The question is at which pressure the lattice parameter a of HfTiSe4 (P-4m2) reaches 4.471 Å, within 0.005 Å. We answer it with PBE calculations in VASP 6.6.1. The set of possible runs is limited to 0, 2, 4 and 6 GPa.

The first run, at 0 GPa, gives 4.542 Å. The current value is too high. It is known that pressure usually shortens the lattice parameters. Following that, the next setting is 2 GPa, with a result of 4.510 Å. If we draw a straight line through the last two runs, it reaches the target at about 4.4 GPa. The nearest setting we can use is 4 GPa, and that gives 4.481 Å. We're closer but still short of the target, so we go on to 6 GPa. That gives 4.454 Å. The search stops with no setting found. The two neighbours 4 GPa and 6 GPa bracket the target, 4.471 Å, but both results are outside the tolerance. We report 4 GPa as the closest, at 4.481 Å, and note that a straight line between the two results reaches the target at about 4.7 GPa.